The question is at which biaxial strain in the (001) plane the density of PtO2 (Pnnm) reaches 11.471 g/cm³, within 0.040 g/cm³. I answered it with r2SCAN calculations in VASP. Runs are only possible at -2.4, -1.2, 0, +1.2 and +2.4 %, so I'll stick to those.

At 0 % the first calculation gives 11.643 g/cm³. The result so far is too high, and stretching a crystal usually lowers its density. That points to +1.2 %, and the run there gave 11.461 g/cm³. That falls inside the tolerance, and the search took two runs in total. Between the runs, an interpolation puts exactly 11.471 g/cm³ at about +1.13 %.